This memo tracks a search: for ScAlTeC (R3m), what thickness of a film with (11-20) faces brings the band gap to 1.451 eV within 0.050 eV? Each run uses PBEsol in Quantum ESPRESSO. For this study, runs are limited to 3.8, 7.6, 11.4 and 15.2 Å, with nothing in between.

First up is 15.2 Å, giving 0.466 eV. The starting run used an end-of-range setting, and the result undershot. Only one side is left to try, so 7.6 Å comes next, with a result of 0.659 eV. Still short of the target after a step in the right direction, we continue to 3.8 Å, which gives 1.422 eV. Close enough to the target of 1.451 eV, so we are done after three runs.